Search among films that contain tellurium for a target ionisation energy

The task is to find which of 8 films that contain tellurium has an ionisation energy of 5.31 eV, within 0.04 eV. The ionisation energy is calculated for one candidate at a time with PBE in CP2K.

Values of band gap for each candidate, from earlier calculations, are listed below.

| candidate | crystal structure | film | band gap (eV) |
|---|---|---|---|
| Cd3TeSeS(100) | Imm2 | 8.9 Å | 1.2 |
| CsLiTeO4(100) | I-4 | 6.0 Å | 3.1 |
| CdHgTeS(11-20) | R3m | 6.7 Å | 1.0 |
| SnPb4Te4Se(11-20) | R3m | 6.9 Å | 0.5 |
| GeTe(11-20) | R3m | 10.5 Å | 0.7 |
| InCuTe2(010) | C2/m | 4.1 Å | 1.5 |
| Cd2TeSe(11-20) | P3m1 | 9.1 Å | 1.5 |
| AlAgTeSe(010) | Cc | 4.4 Å | 2.6 |

Earlier results show that ionisation energies of films that contain tellurium mostly rise with their band gaps. The choice of candidates follows this.

For Cd3TeSeS(100), the first candidate, the calculated ionisation energy is 5.45 eV. The result exceeds the target. The next candidate has a smaller band gap: CdHgTeS(11-20) (1.0 eV), which gives 5.42 eV. Too high. Moving to a smaller band gap, the next run is GeTe(11-20) (band gap 0.7 eV), with a result of 4.82 eV. The search ends without a match. Based on the results so far and the selection rule, the wanted crystal should have a band gap between 0.7 eV and 1.0 eV, but none of the remaining candidates falls in that range. The closest result was that of CdHgTeS(11-20), at 5.42 eV.